**Tuning the volume per atom of ZnTe (wurtzite) by biaxial strain in the (10-10) plane**

The question is at which biaxial strain in the (10-10) plane the volume per atom of ZnTe (wurtzite) reaches 28.18 Å³, within 0.04 Å³. I answer it with HSE06 calculations in VASP 6.6.1. The protocol allows runs at -2.4, -1.6, -0.8 and 0 % and at no other settings.

My first calculation is at 0 %, with a result of 28.99 Å³.

The result so far is too high. Since stretching a crystal usually gives it more volume, I move to -1.6 %, which gives 28.40 Å³.

A straight line through the last two runs reaches the target at about -2.20 %. The nearest available setting is -2.4 %, which gives 28.16 Å³.

This is close enough to 28.18 Å³, so no further run is needed.